We seek the pressure that brings the lattice parameter a of In2SbP (R3m) to 4.27 Å. The tolerance is 0.01 Å. Calculations use PBEsol in GPAW. Calculations are available only at 0, 1, 2, 3 and 4 GPa.

At 0 GPa, the result is 4.37 Å. The value so far is too high. Since pressure usually shortens the lattice parameters, the next run uses 1 GPa. It gives 4.34 Å.

Drawing a straight line through the last two results points to about 3.3 GPa. At the nearest setting, 3 GPa, the result is 4.29 Å. A straight line through the last two points meets the target near 3.8 GPa. We take 4 GPa, the nearest setting, which gives 4.27 Å. The tolerance is met, and the search ends here.